Selecting one of the crystals of space group P-3m1 by its volume per atom

This experiment searches 10 crystals of space group P-3m1 for a volume per atom of 21.5 Å³, with a tolerance of 0.6 Å³. The volume per atom of each candidate is obtained separately with PBE in VASP.

Known mean atomic mass of the candidates:

| candidate | mean atomic mass (u) |
|---|---|
| Ga2O3 | 37.5 |
| Zr3GeTe4 | 107.1 |
| ZrSi2O6 | 27.0 |
| Ge2Sb | 89.0 |
| Ti4W | 75.1 |
| Si2Sb2Se | 75.7 |
| Sb2C3 | 55.9 |
| RhIr2 | 162.5 |
| Ge2Bi2O | 115.8 |
| Hf2Ge3 | 115.0 |

Earlier results for crystals of space group P-3m1 show that those with a higher mean atomic mass mostly have a larger volume per atom. This guides the choice of candidates.

Ti4W is calculated first, giving a volume per atom of 17.0 Å³. The result falls short of the target. The next candidate therefore has a higher mean atomic mass: Hf2Ge3 (115.0 u), which gives 21.2 Å³. This crystal is therefore the one sought, and no further candidates are examined.